For YRh2Si2 (I4/mmm), where does the volume per atom hit 16.58 Å³, to within 0.03 Å³, as we vary the pressure? We find out with MACE-MPA-0 in MACE. Keep in mind, though, that runs are possible at 0, 2, 4 and 6 GPa and nowhere in between.

Our opening run at 6 GPa yields 15.96 Å³. The value so far is too low, and since pressure lowers the volume per atom, the next setting to try is 2 GPa, which gives 16.35 Å³. The linear estimate from the last two runs is about -0.4 GPa. We take 0 GPa, as close as we can get, which gives 16.58 Å³. That result is within the tolerance, and the search ends.

Putting it all in one place, the table shows the runs from above in the same order as they were carried out.

```
pressure (GPa)	volume per atom (Å³)
6	15.96
2	16.35
0	16.58
```